## Screening films that contain calcium by work function

The search covers 15 films that contain calcium. The goal is a work function of 2.6 eV, within 0.1 eV. Each candidate is calculated in turn with PBE in the unnamed plane-wave code.

Earlier calculations provide the mean nearest-neighbour distance of every candidate. The table shows them.

```
candidate,crystal structure,film,mean nearest-neighbour distance (Å)
CaMgSb4(010),–,"9 Å, Mg at the surface",2.97
Ca3Al2GaSb(100),Imm2,4.3 Å,2.84
CaEu(11-20),WC type,5.8 Å,3.79
CaCoCu4O6(100),–,"8 Å, Ca at the surface",1.92
Ca2InN(001),Cmcm,10.0 Å,2.51
CaLaZr2Si4(010),–,"8 Å, La at the surface",2.65
SrCa5(100),C2/m,6.5 Å,3.79
CaMn5S6(100),C2/m,11.1 Å,2.46
BaCaSb4(010),–,"9 Å, Ba at the surface",3.04
Sr8Ca4As6O3(100),–,"7 Å, Ca at the surface",2.74
CaSb2(010),P2_1/m,8.6 Å,3.01
BaCaGa4P4(11-20),P-3m1,5.9 Å,2.48
BaCaZr2Si4(010),–,"8 Å, Ba at the surface",2.67
Ca3Cu2Cl2O4(101),I4/mmm,11.4 Å,2.22
CaLaCu4Ge4(010),C2/m,8.4 Å,2.57
```

For films that contain calcium, earlier results link mean nearest-neighbour distance and work function. A larger mean nearest-neighbour distance usually comes with a smaller work function. The next candidate is chosen on this basis. CaLaCu4Ge4(010) goes first and gives 4.0 eV. The result is above the target, so a crystal with a larger mean nearest-neighbour distance comes next. This is CaEu(11-20), with 3.79 Å. Its result is 2.6 eV. This crystal is the one sought. No further candidates need checking.